**Finding the share of S replaced by Te that gives SiS2 (Ibam) a chosen density**

What share of S replaced by Te brings the density of SiS2 (Ibam) to 2.07 g/cm³? We accept anything within 0.10 g/cm³ and find it with r2SCAN+D3(BJ) calculations in VASP. The settings we can run are 0, 25, 50, 75 and 100 %, and those are the only ones available to us.

At 100 %, our first calculation comes out at 4.52 g/cm³. Since the first run sat at one end of the range and its value was already too high, there is only one direction left to go. So we move to 75 %, which gives 3.95 g/cm³. That step went the right way but not far enough, so we go on to 25 %. It gives 2.80 g/cm³. The last step helped but didn't go far enough. At 0 %, further along, we get 2.11 g/cm³. That is within the tolerance, and the search stops after four runs.